### Crystals of three elements: selection by effective electron mass

Which of 8 crystals of three elements has an effective electron mass of 0.25 mₑ, within 0.01 mₑ? To answer this, the effective electron mass is calculated for one candidate at a time with PBE in ABINIT 10.8.3. Before these calculations, all structures had been relaxed using LDA.

The following table lists the band gap of each candidate, known from earlier calculations.

| candidate | structure | band gap (eV) |
|---|---|---|
| BaHI | P4/nmm | 2.440 |
| MgZnO2 | P4/mmm | 1.795 |
| LuInN2 | P3m1 | 0.910 |
| Rb3ICl2 | P-6m2 | 3.632 |
| AlB3P4 | P-43m | 0.889 |
| ScInN2 | P3m1 | 1.621 |
| YInN2 | P3m1 | 0.626 |
| Na3ICl2 | P-6m2 | 2.641 |

For crystals of three elements, earlier results indicate that the effective electron mass is mostly larger where the band gap is larger. This trend guides the choice. First in line is Na3ICl2. Its calculated effective electron mass is 0.38 mₑ. The value is above the target. Moving to a smaller band gap, the search turns to MgZnO2 (1.795 eV), which gives 0.25 mₑ. With this value inside the tolerance, the search is complete after two runs.